Among 11 crystals of space group Pmm2 that contain platinum, I looked for one with a net spin moment per atom of 1.18 μB within 0.02 μB, calculating the net spin moment per atom with PBEsol in FLEUR for one candidate at a time. The following table gives the previously calculated density of states near the Fermi level for each candidate.

```
candidate    DOS within 0.2 eV of the Fermi level (states/eV per atom)
Fe2CoNi4Pt                                                       0.672
MnFe2Ni2Pt3                                                      0.945
CoNiPtRu                                                         1.247
MnNi2Pt                                                          1.100
MnFeCo2Pt4                                                       0.897
CoNi2Pt                                                          1.330
Fe2Ni4PtIr                                                       1.000
Fe2Ni2PdPt3                                                      0.888
Fe2Ni2AuPt3                                                      0.948
Fe2NiPt                                                          0.886
Fe2Ni3Pt3                                                        0.818
```

The choice of candidates was guided by earlier results for crystals of space group Pmm2 that contain platinum, in which a higher density of states near the Fermi level was mostly accompanied by a smaller net spin moment per atom.

The search opened with CoNi2Pt, which yielded 0.88 μB. That is too low. Moving to a lower density of states near the Fermi level, I calculated CoNiPtRu, whose density of states near the Fermi level is 1.247 states/eV per atom, and found 0.30 μB. For CoNiPtRu the value moved away from the target rather than toward it. The density of states near the Fermi level therefore does not account for everything, but I kept using it as a guide. Since the result is below the target, the next candidate was Fe2Ni3Pt3, with a lower density of states near the Fermi level of 0.818 states/eV per atom. This gave 1.17 μB. This agrees with 1.18 μB within the tolerance, so no further candidates needed to be examined.